**Choice of biaxial strain in the (0001) plane for a set strain normal to the plane of HfSiC2 (R3m)**

Which biaxial strain in the (0001) plane gives HfSiC2 (R3m) a strain normal to the plane of 0.59 %? The tolerance is 0.10 %. Runs with PBEsol in VASP settle this. Each run must use one of the settings -2.4, -1.2, +1.2 and +2.4 %.

At -2.4 % the result is 1.27 %. It is known that a crystal that is stretched in a plane usually gets thinner across it. The value reached so far is too high. The next run therefore uses +1.2 %. Its result is -0.65 %. A straight line through the last two runs reaches the target at about -1.1 %. The nearest available setting is -1.2 %. It gives 0.64 %. The result matches the target of 0.59 % within the tolerance. The search stops after three runs.